# Screening crystals of four elements for a target volume per atom

Which of 9 crystals of four elements has a volume per atom of 10.80 Å³, within 0.40 Å³? We calculate the volume per atom with revPBE in SIESTA, one candidate at a time.

Each candidate is listed with its mean atomic mass, which is known beforehand.

```
candidate  structure  mean atomic mass (u)
TiTaCN           R3m                  63.7
LuNiPtSi2       I4mm                  97.0
SrCaTi2O6       Amm2                  31.9
ScAlAg2O4      P-3m1                  44.0
Sr2ZrTiO6     P4/mmm                  41.0
Pb3TeSeS        Imm2                 143.4
Li2AlAgN2     Pmn2_1                  29.5
LiCrAsBr        P3m1                  53.4
SrZnOsO4        I4mm                  58.2
```

Earlier results for crystals of four elements show that those with a higher mean atomic mass mostly have a larger volume per atom, and we use this to guide the choice.

We start with Pb3TeSeS, which gives 31.90 Å³. Since the result is above the target, the next candidate should have a lower mean atomic mass. We choose SrCaTi2O6 (31.9 u), which gives 12.29 Å³. The value is too high. Li2AlAgN2, whose mean atomic mass is lower at 29.5 u, comes next and gives 11.20 Å³. The result is within the tolerance, so this is the crystal we were looking for.